**Screening crystals that contain germanium for a target minimum direct gap**

This memo tracks a search over 14 crystals that contain germanium. Target minimum direct gap: 1.69 eV, within 0.10 eV. Runs use PBE+D3 in CP2K 2026.2, one crystal at a time.

From earlier calculations, the mean nearest-neighbour distance of every candidate is known. It is listed below.

```json
[
  {"candidate": "GeSn3S8", "structure": "P2/m", "mean nearest-neighbour distance (Å)": 2.533},
  {"candidate": "GeO2", "structure": "Fddd", "mean nearest-neighbour distance (Å)": 1.744},
  {"candidate": "GeSn3O8", "structure": "P2/m", "mean nearest-neighbour distance (Å)": 2.016},
  {"candidate": "SiGe", "structure": "R-3m", "mean nearest-neighbour distance (Å)": 2.387},
  {"candidate": "GeO2", "structure": "rutile", "mean nearest-neighbour distance (Å)": 1.905},
  {"candidate": "ZnGeN2", "structure": "Pna2_1", "mean nearest-neighbour distance (Å)": 1.919},
  {"candidate": "BaGeF6", "structure": "R-3m", "mean nearest-neighbour distance (Å)": 1.966},
  {"candidate": "Si2GeSnO8", "structure": "P3", "mean nearest-neighbour distance (Å)": 1.663},
  {"candidate": "Si3GeO8", "structure": "C2", "mean nearest-neighbour distance (Å)": 1.642},
  {"candidate": "SiGeO4", "structure": "Cmmm", "mean nearest-neighbour distance (Å)": 1.821},
  {"candidate": "CaGaGeH", "structure": "P3m1", "mean nearest-neighbour distance (Å)": 2.094},
  {"candidate": "MgGeN2", "structure": "Pna2_1", "mean nearest-neighbour distance (Å)": 1.930},
  {"candidate": "Ge2N2O", "structure": "Imm2", "mean nearest-neighbour distance (Å)": 1.805},
  {"candidate": "Ge3N4", "structure": "P6_3/m", "mean nearest-neighbour distance (Å)": 1.854}
]
```

Guide for the choice: among crystals that contain germanium, a larger mean nearest-neighbour distance has mostly come with a smaller minimum direct gap in earlier results. The first run is on BaGeF6. It gives 5.40 eV. Too high. We choose GeSn3S8, with a larger mean nearest-neighbour distance of 2.533 Å. It gives 1.00 eV. A straight line through the last two results puts the target at a mean nearest-neighbour distance of about 2.444 Å. Of those left, SiGe comes nearest (2.387 Å). It gives 0.89 eV. For SiGe the result moved away from the target. The mean nearest-neighbour distance is a rough guide only. We continue. To raise the result, a candidate with a smaller mean nearest-neighbour distance was selected, namely CaGaGeH (2.094 Å). It gave 0.85 eV. The run on CaGaGeH did not follow the mean nearest-neighbour distance trend. The result moved away from the target. The search goes on. Since we fell short, the next choice is GeSn3O8, with a smaller mean nearest-neighbour distance of 2.016 Å. Its result is 1.67 eV. This is the crystal that was looked for. The search ends after five runs.